**Searching titanium-doped crystals that contain phosphorus for a wanted change in volume per atom**

Using VASP 6.6.1 with r2SCAN, we calculate the change in volume per atom of 11 titanium-doped crystals that contain phosphorus one at a time until one comes within 0.06 % of 0.76 %. From earlier calculations, we have the following values of distance to the site's neighbours for the candidates.

| candidate | crystal structure | defect | mean distance to neighbours (Å) |
|---|---|---|---|
| Ga2InP3 | P3m1 | Ti-doped, cell of 24 atoms | 2.4375 |
| Nb2AsP | Cm | Ti-doped, cell of 24 atoms | 2.5672 |
| NbP | I4_1md | Ti-doped, cell of 36 atoms | 2.5246 |
| TaNbP2 | Imm2 | Ti-doped, cell of 36 atoms | 2.5200 |
| AlGa4InP6 | P3m1 | Ti-doped, cell of 36 atoms | 2.4216 |
| Al5As2P3 | R3m | Ti-doped, cell of 30 atoms | 2.4706 |
| TaWMoP3 | P3m1 | Ti-doped, cell of 24 atoms | 2.5080 |
| InP | zinc blende | Ti-doped, cell of 32 atoms | 2.4502 |
| Al3As2P | Imm2 | Ti-doped, cell of 30 atoms | 2.4925 |
| NbP2 | C2/m | Ti-doped, cell of 36 atoms | 2.5850 |
| TaNb3As2P2 | Cm | Ti-doped, cell of 24 atoms | 2.5599 |

For titanium-doped crystals that contain phosphorus, a larger distance to the site's neighbours has mostly gone along with a smaller change in volume per atom in earlier results. That trend guides which candidate to try.

1. The first candidate is Ti-doped Nb2AsP, with a change in volume per atom of -0.16 %.
2. Since the result is below the target, the next candidate should have a smaller distance to the site's neighbours. We pick Ti-doped TaWMoP3 (2.5080 Å), which gives -0.35 %.
3. Here the trend fails: Ti-doped TaWMoP3 lands further from the target, so factors other than the distance to the site's neighbours must play a part. The search goes on. Since the result is below the target, the next candidate should have a smaller distance to the site's neighbours. We pick Ti-doped AlGa4InP6 (2.4216 Å), which gives 1.00 %.
4. A straight line through the last two results puts the target at a distance to the site's neighbours of about 2.4370 Å. Of the remaining candidates, Ti-doped Ga2InP3 (2.4375 Å) comes closest, and it gives 1.23 %.
5. The outcome for Ti-doped Ga2InP3 runs against the rule of thumb, so the distance to the site's neighbours cannot be all that matters. We proceed with the remaining candidates. Since the result is above the target, the next candidate should have a larger distance to the site's neighbours. We pick Ti-doped Al5As2P3 (2.4706 Å), which gives 0.73 %.

It therefore matches the target of 0.76 %, and the search is complete.